Search among films that contain silicon by work function

Calculations with PBE in the unnamed plane-wave code are made, candidate by candidate, to find which of 11 films that contain silicon reaches a work function of 3.676 eV within 0.040 eV. Listed below is the mean nearest-neighbour distance of every candidate, as known from earlier calculations.

```
candidate         crystal structure    film  mean nearest-neighbour distance (Å)
NiPdSi(10-10)                 P-62m  15.9 Å                                2.360
TiSi(010)                      Cmmm  10.5 Å                                2.642
VSi2(0001)                   P6_422   4.2 Å                                2.466
Ti3Co2NiSi3(110)               Amm2   5.2 Å                                2.316
WSi2(0001)                   P6_422   8.9 Å                                2.497
ZrTiSi4(110)                   F222   8.6 Å                                2.543
Si3Ge4SnPbC(010)                 Cm   7.8 Å                                2.273
CrCoSi2(100)                   P2_1  13.7 Å                                2.292
CoIrSiGe(100)                  P2_1  18.8 Å                                2.384
LaNi2SiSn(100)                 I4mm   4.3 Å                                2.415
Si2GeC(11-20)                   R3m   5.2 Å                                2.002
```

The choice is guided by earlier results for films that contain silicon, in which a larger mean nearest-neighbour distance mostly came with a smaller work function. A value of 4.064 eV is calculated for the first candidate, Ti3Co2NiSi3(110). As the last value lies above the target, VSi2(0001), with a larger mean nearest-neighbour distance of 2.466 Å, follows. It yields 4.327 eV. The value obtained for VSi2(0001) moved in the wrong direction, so the mean nearest-neighbour distance alone does not decide the outcome. Further candidates are calculated. With the result too high, TiSi(010) is calculated next, as its mean nearest-neighbour distance of 2.642 Å is larger. The value obtained is 3.645 eV. The target of 3.676 eV is met, so this is the crystal that was looked for.